## Search among crystals of the WC type for a given Young's modulus

I am looking for a crystal among 13 crystals of the WC type whose Young's modulus is 646 GPa, give or take 20 GPa. Each candidate is calculated separately with PBEsol in VASP 6.6.1. I collected the mean nearest-neighbour distance of the candidates from earlier calculations in the following table.

```
candidate  mean nearest-neighbour distance (Å)
CrC                                      2.018
YNb                                      3.149
TaC                                      2.258
CoRh                                     2.561
YTe                                      3.075
CuPt                                     2.647
MoP                                      2.439
CoCu                                     2.458
FePd                                     2.635
MoN                                      2.167
MoGe                                     2.558
AlAg                                     2.762
PbTe                                     3.249
```

Earlier results for crystals of the WC type show that those with a larger mean nearest-neighbour distance mostly have a lower Young's modulus. This relation guides the choice among the candidates.

First run: MoGe, giving 251 GPa.

Since the result is below the target, I picked a crystal with a smaller mean nearest-neighbour distance: CrC, at 2.018 Å. It gives 641 GPa.

This is the crystal I was looking for, so the search ends here.